To determine which of 10 crystals of space group P2_1/m has a band gap of 1.7 eV (tolerance 0.1 eV), successive PBE+rVV10L calculations were performed in VASP, one candidate at a time. Prior to these calculations, all structures were relaxed with PBE+D3(BJ). The candidates and their known mean atomic masses are listed in the table below.

| candidate | mean atomic mass (u) |
|---|---|
| V2O5 | 25.98 |
| W2SeS3 | 90.47 |
| Ta2O5 | 63.13 |
| PtSeS | 102.04 |
| MoTe2 | 117.05 |
| MgSnO2 | 43.75 |
| ZnSnO2 | 54.02 |
| CdSnO2 | 65.78 |
| Nb2O5 | 37.97 |
| SnSeS | 76.58 |

Among crystals of space group P2_1/m, earlier results show that a higher mean atomic mass generally goes with a smaller band gap. This trend guided the choice of candidates. We began with SnSeS, for which the band gap was calculated to be 0.7 eV. With the result below the target, the search moved to MgSnO2, whose mean atomic mass is lower at 43.75 u, and obtained 1.7 eV. This crystal thus satisfies the target of 1.7 eV and concludes the search.